### Matching a target ionisation energy within films that contain gallium

Using PBEsol+D3(BJ) in GPAW 26.7.0, I calculate the ionisation energy of 8 films that contain gallium one at a time until one reaches 5.424 eV within 0.020 eV. The crystal structures used here had been relaxed beforehand with r2SCAN. The band gap of each candidate is known from earlier calculations and is listed below.

| candidate | crystal structure | film | band gap (eV) |
|---|---|---|---|
| Al3GaIn2As3P3(010) | Cm | 18.2 Å | 1.07 |
| Ga6As5P(010) | Cm | 17.9 Å | 0.84 |
| Ga2SeS(100) | Pmn2_1 | 9.3 Å | 1.10 |
| Ga2InSb3(100) | I-4m2 | 8.8 Å | 0.49 |
| Ga5As3P2(100) | Imm2 | 3.9 Å | 1.73 |
| GaInSbP(11-20) | P3m1 | 6.3 Å | 0.31 |
| AlGa2As2P(010) | Cm | 4.0 Å | 1.81 |
| Ga5As4P(100) | Imm2 | 7.9 Å | 1.09 |

The choice follows what earlier results show for films that contain gallium, namely that the ionisation energy tends to rise with the band gap.

The first candidate is GaInSbP(11-20), with an ionisation energy of 4.960 eV. Since this falls short, the next candidate should have a larger band gap. I choose Ga5As4P(100), at 1.09 eV, and get 5.009 eV. The result is below the target. Next is AlGa2As2P(010), with a larger band gap of 1.81 eV, which gives 5.539 eV. A linear estimate from the last two results gives a band gap of roughly 1.65 eV. The closest remaining candidate is Ga5As3P2(100) (1.73 eV), which yields 5.416 eV. That matches the target of 5.424 eV within the tolerance, and I stop after four runs.